The aim is to find which of 13 crystals of three elements has a density of 12.8 g/cm³ within 0.3 g/cm³. Calculations with optB88-vdW in VASP treat the candidates one after the other. For every candidate, the mean atomic mass is already known and appears in the table below.

| candidate | structure | mean atomic mass (u) |
|---|---|---|
| Si2SnC | Pmm2 | 46.7 |
| Ti2CN | P4/mmm | 30.4 |
| GePb4C | P3m1 | 152.2 |
| WMoC | Pca2_1 | 97.3 |
| GeSnO4 | I4_1md | 42.6 |
| TiMoN | I4_1md | 52.6 |
| TiNbN2 | P4/mmm | 42.2 |
| HfSeS | P3m1 | 96.5 |
| CoW4P | P4/mcc | 137.5 |
| HfSiO4 | I4_1/amd | 45.1 |
| SnAsBr | P3m1 | 91.2 |
| SiSeS | P3m1 | 46.4 |
| Mo3B2C | Amm2 | 53.6 |

Earlier results for crystals of three elements show that those with a higher mean atomic mass mostly have a higher density, and this guides the choice of candidates. We start with Si2SnC and obtain a density of 4.3 g/cm³. This is too low, so we turn to a crystal with a higher mean atomic mass: CoW4P, with a mean atomic mass of 137.5 u, gives 16.1 g/cm³. This is too high, so we turn to a crystal with a lower mean atomic mass: WMoC, with a mean atomic mass of 97.3 u, gives 12.8 g/cm³. The crystal thus meets the target of 12.8 g/cm³, and no further candidate is needed.